Goal for Mg4SiGe (P4/mmm): find the thickness of a film with (101) faces that gives a band gap of 0.602 eV, to within 0.020 eV. Runs are done in VASP 6.6.1 at the LDA level. We can set up runs at 3.6, 7.2, 10.9 and 14.5 Å and at no other setting.

Starting at 3.6 Å, the calculation gives 0.649 eV. Too high on the first run, which already used an extreme setting. The remaining choices all lie on one side. Trying 10.9 Å: 0.403 eV. The runs at 3.6 Å and 10.9 Å bracket the target. A run at 7.2 Å in between gives 0.595 eV. Target reached, and the search ends after three runs.

Below are the runs, in the order they were done.

\begin{tabular}{lr}
\hline
thickness (Å) & band gap (eV) \\
\hline
3.6 & 0.649 \\
10.9 & 0.403 \\
7.2 & 0.595 \\
\hline
\end{tabular}